Locating a target bulk modulus among crystals that contain tin

One at a time, candidates from 11 crystals that contain tin are calculated with PET-OMAD-S in UPET 0.3.1 until one shows a bulk modulus of 200.41 GPa, within 3.00 GPa.

Previous calculations provide the mean nearest-neighbour distance for all candidates.

```
candidate    structure  mean nearest-neighbour distance (Å)
Ge2SnN4            R3m                                 1.98
MgSnSeS            R3m                                 2.74
Ge3SnSe4          Cmmm                                 2.79
HgSnTeSe        P4/mmm                                 2.89
Sn6Te5Se          P2/m                                 3.08
SnPb3Te4         Pm-3m                                 3.20
MgAg2SnSe4       I-42m                                 2.58
Si2Ge3Sn          P3m1                                 2.45
Mg4Cu4Sn3Sb      P-43m                                 2.66
Si4Ge3Sn         P-43m                                 2.43
SnC           wurtzite                                 2.18
```

Earlier results for crystals that contain tin show that those with a larger mean nearest-neighbour distance mostly have a lower bulk modulus. This relation guides the choice among the candidates. First, Mg4Cu4Sn3Sb is calculated. Its bulk modulus comes out as 69.04 GPa. The result is too low. The next candidate therefore has a smaller mean nearest-neighbour distance: SnC, at 2.18 Å, which gives 124.73 GPa. This is too low, so a crystal with a smaller mean nearest-neighbour distance comes next: Ge2SnN4, with a mean nearest-neighbour distance of 1.98 Å. It gives 199.57 GPa. This crystal meets the target, and the search ends after three runs.